This study searches for the biaxial strain in its plane that brings the work function of HfWTe4 (single layer) to 5.15 eV, to within 0.01 eV, using PBEsol calculations in Quantum ESPRESSO 7.5. All crystals were first relaxed with PBE, and the calculations were then performed on the relaxed structures. Runs can be performed at 0, +0.5, +1 and +1.5 %, and at no settings in between.

The search begins at +0.5 %, with a result of 5.08 eV.
To learn which way the value moves, a second run is made at +1 %, since the result so far is too low. This run gives 5.11 eV.
A linear estimate from the last two results places the target near +1.67 %, so the next run is at +1.5 %, the closest available setting. It yields 5.16 eV.
This meets the target of 5.15 eV within the tolerance, so the search stops after three runs.